Our task is to find the pressure for which the lattice parameter b of Y2TaN3O (Immm) comes to 3.9235 Å, allowing a deviation of 0.0040 Å. The calculations are done with r2SCAN in the unnamed code. The calculations can only be run at the following settings: 0, 5, 10 and 15 GPa.

The first run, at 0 GPa, gives 3.9838 Å.

The result so far is too high. Since pressure usually shortens the lattice parameters, the next setting should lie on the side that corrects this, so we ran 5 GPa, which gave 3.9521 Å.

From a linear estimate based on the last two runs, about 9.5 GPa should reach the target. The closest setting available is 10 GPa, giving 3.9234 Å.

The value is within the tolerance, which completes the search after three runs.